We are looking for a crystal among 12 crystals of space group Cmcm whose formation energy is -1.94 eV/atom, give or take 0.10 eV/atom. Each candidate is calculated separately with PBE+U in VASP.

The following table gives the known mean atomic mass for each candidate.

| candidate | mean atomic mass (u) |
|---|---|
| Mn2SbPO6 | 36 |
| LiZrMnF7 | 29 |
| KCr3Si2O9 | 26 |
| KVZnF7 | 29 |
| YMg2VO6 | 28 |
| CsMnSnF7 | 44 |
| EuGa10Os2 | 95 |
| EuLuCuS3 | 81 |
| K2GdIn7 | 104 |
| EuCd4Ni | 110 |
| EuZnF4 | 49 |
| V2MnAgO6 | 36 |

Earlier results for crystals of space group Cmcm show that those with a higher mean atomic mass mostly have a higher formation energy. We use this to guide the choice.

1. We start with KVZnF7, which gives -2.92 eV/atom.
2. That is too low, so we move to a crystal with a higher mean atomic mass: EuZnF4, at 49 u. It gives -3.32 eV/atom.
3. The result for EuZnF4 breaks the rule of thumb, a reminder that the mean atomic mass is not the only factor. The search continues. To bring the result up, we choose EuLuCuS3, whose mean atomic mass of 81 u is higher. Its result is -1.93 eV/atom.

This is the crystal we were looking for, so the search stops here.